## The electronic permittivity of crystals of three elements and how to select by it

The task is to pick from 11 crystals of three elements the one whose electronic permittivity comes within 0.100 of 4.719. Calculations with PBEsol in the unnamed code are run for one candidate at a time.

The table below lists, for each candidate, the minimum direct gap obtained in earlier calculations.

```
candidate  structure  minimum direct gap (eV)
Mg2SeS           R3m                      2.7
CuScO2      P6_3/mmc                      2.3
LiHS            Ama2                      3.2
AlGa5N6           R3                      2.2
MgCd2S3       Cmc2_1                      1.7
LaAlO3          R-3c                      4.0
HfTiO4         F-43m                      4.1
Pb2SO5          C2/m                      3.2
Li5BrCl4      I4/mmm                      5.9
Ba2ClF3          R3m                      6.0
LaGaO3          R-3c                      3.8
```

Earlier results for crystals of three elements show that minimum direct gap and electronic permittivity mostly move in opposite directions, so that a larger minimum direct gap tends to go with a smaller value of electronic permittivity. We use this to guide the choice among the candidates. The search opens with MgCd2S3, whose electronic permittivity is 5.362. The value lies above the target, so the next candidate should have a larger minimum direct gap. We take CuScO2, with 2.3 eV, and obtain 6.104. The step to CuScO2 went against the rule of thumb and away from the target. The minimum direct gap alone does not settle the matter, so we go on. Since the result is too high, we choose LaGaO3, whose minimum direct gap of 3.8 eV is larger. The calculation gives 5.103. Joining the last two results by a straight line, we expect the target near a minimum direct gap of 4.4 eV. The closest remaining candidate is HfTiO4, at 4.1 eV, which yields 2.720. A straight line through the last two results puts the target at a minimum direct gap of about 3.8 eV. Of the candidates left, LaAlO3 comes nearest with 4.0 eV, and it gives 4.781. This is the crystal we were looking for, and it took five runs to find it.